**Search among crystals of space group R3m for a specified minimum optical phonon frequency**

For a set of 10 crystals of space group R3m, a candidate with a minimum optical phonon frequency of 29.13 cm⁻¹, within 3.00 cm⁻¹, was sought. The calculations were performed with UPET and PET-OMat-S, one candidate at a time.

Values of the bulk modulus are available from earlier calculations for all candidates and are collected in the following table.

```
candidate    bulk modulus (GPa)
TiNbAl3Ni3               139.40
Al5Sb2As2P                59.72
NaCrSeS                   52.70
Al2Ga3Sb2P3               59.52
Hf3V2CN4                 235.57
Be4CdTeS4                 57.99
MgHg4Te2Se3               37.68
VTlC2                    113.65
Cu2IBr                    41.27
V2NiPdSi2                140.98
```

Among crystals of space group R3m, a higher bulk modulus has been found in earlier results to go mostly with a higher minimum optical phonon frequency, and the selection was guided accordingly.

For VTlC2, the first candidate, the minimum optical phonon frequency was calculated as 99.30 cm⁻¹. A crystal with a lower bulk modulus was required, since the result was too high. For MgHg4Te2Se3, with 37.68 GPa, the calculation yielded 15.49 cm⁻¹. A straight line through the last two results put the target at a bulk modulus of about 50.04 GPa. Of the candidates left, NaCrSeS came nearest, at 52.70 GPa, and gave 122.64 cm⁻¹. According to a linear estimate, the target corresponded to a bulk modulus of about 39.59 GPa. The next candidate was Cu2IBr (41.27 GPa), which gave 28.74 cm⁻¹. Agreement within the tolerance was thereby obtained, and the search among the crystals was ended after four runs.